### Which pressure sets the Debye temperature of Li2S (antifluorite) to a given value

Question: at what pressure does the Debye temperature of Li2S (antifluorite) reach 618 K, within 3 K? I answered this with PBEsol calculations in Quantum ESPRESSO 7.5. The setting can only take the values 0, 3, 6 and 12 GPa.

Starting at 0 GPa gives 593 K.
Result of the first run is too low, and it was taken at the outermost setting. The search therefore continues on the only side left, with 3 GPa, giving 617 K.
This meets the target within the tolerance. Total: two runs.